**Biaxial strain in the (110) plane as a route to a target density in NaLaTa2O6 (P4/mmm)**

At which biaxial strain in the (110) plane does the density of NaLaTa2O6 (P4/mmm) reach 8.154 g/cm³, within 0.010 g/cm³? Calculations with PET-OMAD-S in UPET 0.3.1 answer this. Runs could be performed at -2, -1, 0, +1 and +2 % and at no other settings.

To begin with, a run at +1 % gives 8.022 g/cm³. The value so far was too low. Since stretching a crystal usually lowers its density, the next run moved to -1 %, which gave 8.158 g/cm³. That result is within the tolerance, and no further runs were needed. Between the runs, interpolation gives about -0.94 % as the point where 8.154 g/cm³ is reached exactly.